The target is a volume per atom of 15.71 Å³ for HfTi3Si2Ge2 (Pm), with a tolerance of 0.01 Å³. The setting varied is the strain along [001] under uniaxial stress. Each run uses PBEsol in VASP. Only the settings 0, +0.5, +1 and +1.5 % were available for the runs.

The starting point is 0 %. It gives 15.65 Å³. The value obtained so far is too low. Since stretching a crystal usually gives it more volume, the search moves to +0.5 %. This run gives 15.68 Å³. A linear estimate from the last two points puts the target near +1.00 %. We run at +1 %, the closest setting available. The result is 15.71 Å³. The search stops here. The setting +1 % yields 15.71 Å³, meeting the target after three runs.